The question considered is which pressure brings the lattice parameter c of WSi2 (I4/mmm) to 7.7306 Å, with a tolerance of 0.0060 Å. It is answered by r2SCAN calculations in VASP. Results exist for the settings 0, 4, 8, 12 and 16 GPa only. Intermediate settings were not computed.

Starting at 0 GPa, the value obtained is 7.7985 Å.

As pressure usually shortens the lattice parameters, and the value obtained so far was too high, the search continued with 4 GPa. The result was 7.7639 Å.

On a straight line through the last two results, the target lies at approximately 7.8 GPa. At 8 GPa, the closest available setting, the value is 7.7316 Å.

The search is complete. The setting 8 GPa gives 7.7316 Å, within the tolerance.